The task is to bring the maximum zone-centre phonon frequency without LO shift of SnBiSbTe4 (single layer) to 153 cm⁻¹, within 1 cm⁻¹, by changing the biaxial strain in its plane. Each run is a PBEsol calculation in VASP 6.6.1. The available settings are -1.5, 0, +1.5 and +3 %. Runs at any other setting are not possible.

We begin with 0 % and obtain 165 cm⁻¹. Too high. With only one point, the direction is unclear. A run at -1.5 % gives 171 cm⁻¹. By a straight line through the last two runs, the target lies near +3.0 %. The nearest setting is +3 %. It yields 152 cm⁻¹. The result lies within the tolerance of the target value. We stop.